Which share of Cd replaced by Hg puts the lattice parameter c of Cd4TeSeS2 (Amm2) at 12.2051 Å, allowing 0.0060 Å either way? Runs with r2SCAN in VASP 6.6.1 provide the answer. Runs were possible at a fixed set of values, namely 0, 25, 50, 75 and 100 %.

We start at 100 %. The result is 12.3261 Å. Starting at one end of the range gave a value above the target. The search can now only go in one direction. It continues with 75 %. The result there is 12.3023 Å. The last step went the right way, but not far enough. The next run goes further, to 25 %, and gives 12.2227 Å. Right direction, not far enough. The search continues at 0 %, which yields 12.1940 Å. The two neighbouring settings 0 % and 25 % enclose the target of 12.2051 Å. Yet neither result lands within the tolerance. There is no setting in between to try. The best available is 0 %, at 12.1940 Å. A linear estimate places the target near 10 %.

Here are all the runs, in the order they were carried out.

```
share replaced (%)	c (Å)
100	12.3261
75	12.3023
25	12.2227
0	12.1940
```